Picking a candidate from crystals that contain molybdenum with a given volume per atom

To find which of 14 crystals that contain molybdenum has a volume per atom of 12.71 Å³ within 0.20 Å³, I calculated the volume per atom for one candidate at a time with SevenNet-l3i5 in SevenNet.

The table below gives the known mean atomic mass of each candidate.

```
candidate,mean atomic mass (u)
HfMo2N3 (P-3m1),69
NbMo (Cmmm),94
MoC (NiAs type),54
WMoN2 (P-6),77
MoN (zinc blende),55
Nb4MoN5 (R-3m),54
AlFe2Mo (Heusler),59
TiMoN (I-4m2),53
VMoC (P3m1),53
FeCu2MoSb2 (P4mm),87
TiNiMo2Ge8 (Pm),73
W2MoSi4Ge2 (Imm2),80
FeCoMo4B4 (P4/m),54
TiTaMo6 (P4/mmm),101
```

What helps in picking candidates is that, for crystals that contain molybdenum, earlier results mostly pair a higher mean atomic mass with a larger volume per atom.

First up is TiNiMo2Ge8, with a volume per atom of 16.39 Å³.

We are above the target, so I chose TiMoN, which has a lower mean atomic mass (53 u). The calculation gives 12.17 Å³.

Drawing a straight line through the last two points, the target sits near a mean atomic mass of 56 u. The closest remaining crystal is MoN, at 55 u, which gives 12.77 Å³.

So this crystal is the one, found after three runs.